Target: a density of states near the Fermi level of 0.48 states/eV per atom, within 0.01 states/eV per atom, among 9 elemental crystals. Each candidate is calculated in turn with PBE+D3 in CP2K.

Each candidate's volume per atom, as obtained in earlier calculations, is given in the table.

| candidate | volume per atom (Å³) |
|---|---|
| Bi (Pm-3m) | 34.7 |
| Ga (fcc) | 18.5 |
| Ga (bcc) | 18.8 |
| Mg (bcc) | 23.0 |
| In (bcc) | 27.1 |
| Cu (fcc) | 11.5 |
| Ca (bcc) | 44.2 |
| Ga (Cmce) | 20.0 |
| Zn (R-3m) | 14.9 |

For elemental crystals, earlier results show volumes per atom and densities of states near the Fermi level rising together in most cases, and the choice of candidates follows this. The density of states near the Fermi level of Zn, the first candidate, comes out as 0.26 states/eV per atom. To raise the result, Ga (Cmce) is chosen for its larger volume per atom of 20.0 Å³. It gives 0.21 states/eV per atom. The result for Ga (Cmce) moved away from the target, against the rule of thumb, so the volume per atom does not decide alone. The search continues. Since the value falls short of the target, In follows, with a larger volume per atom (27.1 Å³) and a result of 0.48 states/eV per atom. This lies within tolerance, so this crystal is the one sought.